The lattice parameter b of SnF4 (C2/c) is to be brought to 5.04 Å, within 0.01 Å, by varying the pressure. Each run is an rVV10 calculation in the unnamed code. The accessible settings are limited to 0, 1, 2, 3 and 4 GPa.

Starting at 3 GPa, the result is 4.95 Å.

2 GPa is chosen next, because the value is too low and pressure usually shortens the lattice parameters. It gives 4.97 Å.

The last step went the right way but not far enough. The next run, at 1 GPa, gives 5.00 Å.

By a straight line through the last two points, the target lies at about -0.3 GPa. 0 GPa is nearest and gives 5.04 Å.

The target 5.04 Å is met within the tolerance, and the search ends.